Selection among crystals of three elements by onset of strong absorption

Among 11 crystals of three elements, which one has an onset of strong absorption of 4.2 eV, to within 0.1 eV? Candidates are calculated one after the other with TASK in VASP. The atomic positions and cell parameters were fixed at the result of a preceding relaxation with HSE06.

The following table gives the band gap of each candidate, taken from previous calculations.

```
candidate         structure  band gap (eV)
CuBSe2                I-42d           2.11
Mg5HgO6               P-6m2           0.69
Mg5CdO6               P-6m2           3.25
MgSiO3                  R-3           8.87
CuBS2                 I-42d           2.27
YAlO3      cubic perovskite           4.23
Ca2GeO4              I4/mmm           4.98
Ga2TeS2              I4_1md           3.13
BeGeP2                I-42d           1.36
Al2TeS2              I4_1md           3.82
SiC2N4                Pn-3m           5.58
```

Previous calculations on crystals of three elements show a tendency for the onset of strong absorption to be higher when the band gap is larger. This tendency informs the choice of the next candidate.

1. The first calculation is carried out for Ga2TeS2 and yields an onset of strong absorption of 3.6 eV.
2. This is too low, so a crystal with a larger band gap is chosen next: Al2TeS2, with a band gap of 3.82 eV. It gives 4.3 eV.

This crystal is therefore the one sought, and the search ends after two runs.